Target band gap search across crystals that contain scandium

We go through 11 crystals that contain scandium one at a time, computing the band gap with rSCAN in VASP, until one lands within 0.20 eV of 1.69 eV. The structures come from an earlier relaxation with PBE, a different method from the one used here. We already have the mean atomic mass of each candidate, listed here:

| candidate | mean atomic mass (u) |
|---|---|
| Sc6BiSb (P-6m2) | 75.1 |
| LaScAl2O6 (P-3m1) | 33.4 |
| ScN (rock salt) | 29.5 |
| NaScTi2O6 (I-42m) | 26.0 |
| ScInO3 (R3c) | 41.6 |
| ScBiO3 (P3m1) | 60.4 |
| ScAlO3 (R3c) | 24.0 |
| GdScO3 (P3m1) | 50.0 |
| ScBiO3 (P6_3/mmc) | 60.4 |
| ScFeBi2O6 (R3) | 61.5 |
| LaSc2BiO6 (P4/mmm) | 53.4 |

The choice follows a trend from earlier results: in crystals that contain scandium, the mean atomic mass and band gap mostly move in opposite directions, so a higher mean atomic mass points to a smaller band gap.

GdScO3 goes first, with a band gap of 3.84 eV. We need a lower value and turn to Sc6BiSb, with a higher mean atomic mass of 75.1 u. It returns 0.00 eV. The linear estimate from the last two results points to a mean atomic mass near 64.1 u. The closest remaining candidate is ScFeBi2O6, at 61.5 u. Result: 1.83 eV. This crystal fits 1.69 eV, so the search closes after three runs.